I search 10 crystals that contain tin for a volume per atom of 24.443 Å³, within 0.600 Å³. Each candidate gets its own PBE calculation in GPAW. The table below lists the mean atomic mass of each candidate, which is already known.

| candidate | structure | mean atomic mass (u) |
|---|---|---|
| BaSnF4 | P2_1 | 55 |
| GeSnO4 | P2_1/c | 43 |
| Sn2TeSe | P4/mmm | 111 |
| BaCoSnTe4 | I-4 | 118 |
| Ge3Sn8C3 | Cm | 86 |
| Si2GeSnP4 | I-4 | 46 |
| Mg6HgSn | P4/mmm | 58 |
| Co3Sn2S2 | R-3m | 68 |
| Ge3Sn2Pb4C3 | P3m1 | 110 |
| CuAuSn4Pb4 | C2 | 156 |

I let earlier results for crystals that contain tin guide the choice. In those, the volume per atom is mostly larger where the mean atomic mass is higher.

Mg6HgSn goes first, at 22.113 Å³. Since the result lies below the target, I pick Co3Sn2S2, whose mean atomic mass is higher at 68 u. It gives 15.764 Å³. Co3Sn2S2 breaks the rule of thumb and lands further from the target. The mean atomic mass is only part of it. Since the result lies below the target, I pick Sn2TeSe, whose mean atomic mass is higher at 111 u. It gives 30.260 Å³. From the last two results, a straight line gives about 94 u for the mean atomic mass. I take Ge3Sn8C3 (86 u), the nearest candidate left, and get 24.156 Å³. It falls within the tolerance, so this crystal is the one, found after four runs.